The aim was to find the biaxial strain in the (100) plane at which the density of BaCa2AsP (P4mm) reached 2.943 g/cm³ within 0.007 g/cm³. This was determined from PBE calculations in VASP 6.6.1. The grid of settings comprised -1.6, -0.8, 0, +0.8 and +1.6 % only.

The initial setting was 0 %, giving 2.923 g/cm³. The result was too low. It is known that stretching a crystal usually lowers its density. The search therefore moved to −1.6 %, and this run gave 2.991 g/cm³.

A straight line through the last two runs reached the target at about −0.47 %. The nearest available setting was −0.8 %, which gave 2.957 g/cm³. Between −0.8 % and 0 %, two adjacent settings, the results enclosed the target of 2.943 g/cm³, but neither came within the tolerance. The closer of the two was −0.8 %, which gave 2.957 g/cm³. By linear interpolation, the target would be reached at about −0.47 %.

All runs described above are listed in the table below in the order in which they were performed.

| strain (%) | density (g/cm³) |
|---|---|
| 0 | 2.923 |
| −1.6 | 2.991 |
| −0.8 | 2.957 |